The question was which of 14 crystals with the zinc-blende structure would give a longitudinal speed of sound of 2.94 km/s, with a tolerance of 0.20 km/s. Candidates were calculated one after the other with SevenNet-l3i5 in SevenNet 0.13.0.

The mean atomic mass of each candidate was already known and is listed below.

```
candidate  mean atomic mass (u)
CdTe                      120.0
SiGe                       50.4
CdSe                       95.7
BeSe                       44.0
InSb                      118.3
InP                        72.9
GePb                      139.9
AlN                        20.5
InAs                       94.9
GaSb                       95.7
AlP                        29.0
InN                        64.4
CdS                        72.2
SnC                        65.4
```

Earlier results for crystals with the zinc-blende structure showed that those with a higher mean atomic mass mostly had a lower longitudinal speed of sound, and this guided the choice of candidates.

We started with AlP, which gave 7.82 km/s. Since the value was too high, the next candidate had a higher mean atomic mass. This was GaSb, with a mean atomic mass of 95.7 u, and it gave 2.95 km/s. This crystal met the requirement, and no further candidates were checked.